Solution: choosing one of the crystals that contain indium by its band gap

The task is to pick from 10 crystals that contain indium one whose band gap is 0.573 eV, to within 0.050 eV. I run LDA calculations in SIESTA for one candidate after another. The structures used here had already been relaxed with PBEsol. For every candidate the mean atomic mass is known beforehand:

\begin{tabular}{lrr}
\hline
candidate & structure & mean atomic mass (u) \\
\hline
AlIn3Cu4O8 & P2/m & 47 \\
Y2ScInN4 & R3m & 49 \\
InAg3Au & R3m & 127 \\
NbInSi2 & R3m & 66 \\
AlIn2N3 & P-3m1 & 50 \\
TaInO4 & P2/c & 60 \\
In3Au & P6\_3/mmc & 135 \\
In3Cu5O4 & Cm & 61 \\
In6AsPO8 & P23 & 58 \\
Sc4InN5 & C2/m & 36 \\
\hline
\end{tabular}

Among crystals that contain indium, a higher mean atomic mass has mostly gone with a smaller band gap in earlier results, and this guides my choice. I start with In3Au, whose band gap comes out as 0.000 eV. Since that falls short, I pick InAg3Au, with the lower mean atomic mass of 127 u. Its result is 0.000 eV. The result is below the target. Next I try NbInSi2, whose mean atomic mass is lower (66 u), and obtain 0.000 eV. Too low. I move to a lower mean atomic mass and choose AlIn3Cu4O8 (47 u), which gives 0.587 eV. With this I have found the crystal for the target of 0.573 eV after four runs.